# The density of crystals of space group Cm that contain sulfur and the choice of a crystal

The task is to find which of 14 crystals of space group Cm that contain sulfur has a density of 3.4 g/cm³, within 0.2 g/cm³. The density is calculated with r2SCAN in VASP 6.6.1, one candidate at a time.

The following table lists the known mean atomic mass of every candidate.

```
candidate        mean atomic mass (u)
Li2AsPS6                         31.2
Cd5PbSe3S3                       91.9
Cd7Te3Se3S                      102.8
Cu2HgGeTe3S                     101.9
SnPb2Te2S                       136.7
Mg3ZnSe3S                        50.9
Zn4TeS3                          60.7
Cd4SeS3                          78.1
CdHg3Te2SeS                     135.1
GaAgHg2Se3S                     106.0
Cu4Hg2GePbSe2S6                  80.3
Mg2ZnCdS4                        44.3
Ti5Se3S                          56.5
AlGaIn2S5O                       50.3
```

Earlier results for crystals of space group Cm that contain sulfur show that those with a higher mean atomic mass mostly have a higher density. This guides the choice of the next candidate.

The first candidate is SnPb2Te2S, whose density comes out as 7.1 g/cm³. Since the value is too high, the next candidate is Ti5Se3S, with a lower mean atomic mass of 56.5 u. Its result is 5.3 g/cm³. The result lies above the target. We therefore turn to a crystal with a lower mean atomic mass, namely Li2AsPS6 (31.2 u), and obtain 2.4 g/cm³. A straight line through the last two points meets the target at a mean atomic mass of about 39.9 u. The nearest candidate left, Mg2ZnCdS4 with 44.3 u, gives 3.3 g/cm³. The result meets the target of 3.4 g/cm³ within the tolerance, and this crystal is the one sought.